**A target ionisation energy sought within films with (100) faces**

The aim is to identify, among 13 films with (100) faces, one whose ionisation energy equals 5.84 eV within 0.20 eV. Each candidate is calculated separately in CP2K 2026.2 using PBE.

The following table lists the band gap of the candidates, taken from previous calculations.

\begin{tabular}{lrrr}
\hline
candidate & crystal structure & film & band gap (eV) \\
\hline
Sc3AlIn2N6(100) & C2/m & 6.8 Å & 1.390 \\
MgSiN2(100) & Pna2\_1 & 13.3 Å & 2.172 \\
SiGeO4(100) & P-42\_1m & 4.4 Å & 3.732 \\
Sr2ZrHfO6(100) & I4/m & 8.7 Å & 3.674 \\
NbSi2BiO8(100) & I-4m2 & 10.3 Å & 1.804 \\
SiGeN2O(100) & – & 10 Å, N at the surface & 2.906 \\
CaHfTeO2(100) & I4mm & 3.8 Å & 1.683 \\
Si5Ge2C(100) & I-4 & 10.5 Å & 0.440 \\
SrBiBrO2(100) & Cmcm & 11.7 Å & 1.429 \\
Si3Pb2C5(100) & C2 & 7.5 Å & 0.348 \\
Si2Sn(100) & C2/m & 12.3 Å, H-capped & 0.670 \\
Si2Ge3Sn(100) & I-4m2 & 6.1 Å, H-capped & 1.053 \\
GeSnO4(100) & Cmmm & 9.8 Å & 0.394 \\
\hline
\end{tabular}

Among films with (100) faces, earlier results indicate that a larger band gap mostly goes with a higher ionisation energy. The choice of candidates follows this trend.

The search begins with NbSi2BiO8(100), for which the calculated ionisation energy is 6.78 eV.

That is too high, so the next candidate has a smaller band gap: Si2Ge3Sn(100), at 1.053 eV. It gives 4.23 eV.

The straight line defined by the last two results meets the target at a band gap of approximately 1.527 eV. The next calculation is therefore for SrBiBrO2(100), whose band gap of 1.429 eV is the closest available, and it gives 5.91 eV.

This lies within the tolerance around the target of 5.84 eV, so this crystal is the one sought. The search required three runs.